Goal: a change in volume per atom of -0.400 %, within 0.070 %. Candidates: 8 point defects in crystals that contain bismuth. Method: PBE+D3(BJ) in VASP 6.6.1, one candidate per run.

The table below gives the distance to the site's neighbours for each candidate. The values come from earlier calculations.

```
candidate	crystal structure	defect	mean distance to neighbours (Å)
BiSb3Te2Se4	Pm	Pb-doped, cell of 30 atoms	2.9438
BiSb3Te3Se3	R3m	Br-doped, cell of 30 atoms	3.1393
Bi3Te2Se	P3m1	Cl-doped, cell of 36 atoms	2.9907
Bi2Sb4Te9	P-3m1	3.7% As	2.9695
Bi3Sb3Te5Se4	Cm	I-doped, cell of 30 atoms	3.3086
MnBi2Te4	R-3m	Br-doped, cell of 28 atoms	2.9124
In2BiSb	P4mm	Te-doped, cell of 32 atoms	3.0318
BiSbTe2Se	R3m	14.3% Sn	3.0937
```

For point defects in crystals that contain bismuth, those with a larger distance to the site's neighbours mostly have a larger change in volume per atom. This guides the choice. Br-doped BiSb3Te3Se3 is calculated first. Its change in volume per atom is 1.262 %. The result is above the target. We pick a crystal with a smaller distance to the site's neighbours. This is Pb-doped BiSb3Te2Se4, at 2.9438 Å. It gives -0.151 %. Above the target. The next candidate, Br-doped MnBi2Te4, has a smaller distance to the site's neighbours of 2.9124 Å. It gives -0.400 %. This is the crystal we were looking for.